Which pressure brings the mean nearest-neighbour distance of In2Ag2Au3Sn3 (Pm) to 2.8401 Å, within 0.0030 Å, was established by successive r2SCAN calculations with VASP. Calculations are available only at 0, 1.5, 3 and 6 GPa, so the search is confined to these settings.

At 0 GPa, the initial run yields 2.8578 Å.
It is known that pressure usually brings the atoms closer together. As the result so far was too high, the search continued with 3 GPa, yielding 2.8318 Å.
The straight line connecting the two latest results crosses the target at about 2.0 GPa, and the nearest available choice, 1.5 GPa, gives 2.8447 Å.
The search ended without a suitable setting. The target of 2.8401 Å lies between the results for the neighbouring settings 1.5 GPa and 3 GPa, but neither comes within the tolerance. The closer of the two is 1.5 GPa, with 2.8447 Å, and a straight line between the two results reaches the target at about 2.0 GPa.

The runs described above are listed in the following table in the order in which they were carried out.

```
pressure (GPa)  mean nearest-neighbour distance (Å)
0                                            2.8578
3                                            2.8318
1.5                                          2.8447
```